**Finding the biaxial strain in the (0001) plane that gives W4Se5S3 (P3m1) the wanted minimum direct gap**

The task here is to find the biaxial strain in the (0001) plane at which W4Se5S3 (P3m1) has a minimum direct gap of 0.869 eV, allowing 0.030 eV either way. The calculations use revTPSS in VASP 6.6.1. All structures come from an earlier relaxation with r2SCAN+D3(BJ). The settings at which I am able to carry out runs are -2, -1, 0, +1 and +2 %.

At 0 % the calculation gives 0.979 eV. That is too high, and a single run does not tell me which way to go, so I make a second run at −1 %. It gives 1.120 eV. A linear estimate based on the last two runs gives about +0.8 %. Since +1 % is the nearest setting available, I run it and find 0.853 eV. The result is close enough to the target, so I end the search after three runs.